The task is to set the biaxial strain in the (001) plane so that the volume per atom of YAl8Cu4 (I4/mmm) is 14.918 Å³, give or take 0.050 Å³. We use PBEsol calculations in VASP. Only the following settings are possible for the runs: -1.5, 0, +1.5 and +3 %.

The first run is at +1.5 %. It gives 15.255 Å³.

It is known that stretching a crystal usually gives it more volume. The current value is too high, so the next setting was 0 %. This run gave 14.923 Å³. This result is within the tolerance. The search took two runs in total.